What biaxial strain in the (001) plane puts the in-plane stress of Sb2S3 (C2/m) at -1.1 GPa? Within 0.2 GPa is good enough. We try settings one by one with MACE-MPA-0+D3(BJ) in MACE. Runs are possible at -3, -1.5, +1.5 and +3 %. That's the full list.

At +1.5 %, the result is 0.7 GPa. That's our starting point.

The last value was too high. We know more stretching needs more tensile stress. That tells us the side to search. -3 % is next, and it gives -2.1 GPa.

A linear estimate from the last two runs says about -1.4 %. Closest available is -1.5 %. It gives -1.0 GPa.

That is close enough to -1.1 GPa. The search is done after three runs.